**Searching sheets that contain selenium for a target energy above the bulk**

Among 10 sheets that contain selenium, one with an energy above the bulk of 0.35 J/m² (tolerance 0.01 J/m²) is sought. Each candidate is calculated in turn with PBE+D3 in CP2K 2026.2. Each candidate's mean nearest-neighbour distance, taken from earlier calculations, is listed below.

\begin{tabular}{lrr}
\hline
candidate & form & mean nearest-neighbour distance (Å) \\
\hline
SnSeS & 4 layers & 2.667 \\
Sn4SeS7 & single layer & 2.623 \\
Bi3Se4 & 2 layers & 2.930 \\
GaInSe2 & 2 layers & 2.587 \\
InBiSe3 & single layer & 2.791 \\
GaSe & 4 layers & 2.475 \\
SnSe2 & 3 layers & 2.756 \\
Bi2Se2S & single layer & 2.899 \\
GaInTeSe & single layer & 2.652 \\
Sb4Te3Se2S & 2 layers & 2.922 \\
\hline
\end{tabular}

The choice is guided by earlier results for sheets that contain selenium: a larger mean nearest-neighbour distance mostly means a higher energy above the bulk.

Start with Sb4Te3Se2S: 0.37 J/m².

To come down, the search turns to a smaller mean nearest-neighbour distance: InBiSe3 (mean nearest-neighbour distance 2.791 Å) yields 0.35 J/m².

So this crystal is the one sought.